The question here is at which biaxial strain in the (110) plane the volume per atom of La3In (Cu3Au type) reaches 33.575 Å³, within 0.080 Å³. I answer it with calculations using r2SCAN in the unnamed plane-wave code. Runs are possible only at the following settings: -2, -1, 0, +1 and +2 %.

First run: at −1 %, the value is 32.297 Å³.

The value so far is too low. Since stretching a crystal usually gives it more volume, the next run moves to +1 %, which gives 33.104 Å³.

A straight line through the last two runs reaches the target at about +2.2 %. The nearest available setting is +2 %, which gives 33.539 Å³.

This meets the target of 33.575 Å³ within the tolerance, which ends the search.